Using LDA in CP2K, we look for the pressure at which the mean nearest-neighbour distance of AlNi (CsCl type) equals 2.428 Å to within 0.002 Å. Keep in mind that calculations are available only at 0, 2, 4 and 8 GPa, so the answer has to be one of these settings.

At 2 GPa, the first calculation yields 2.437 Å. So far the result is too high. Recall that pressure usually brings the atoms closer together. Following that, we try 4 GPa next and obtain 2.429 Å. This meets the target of 2.428 Å within the tolerance, so no further runs are needed.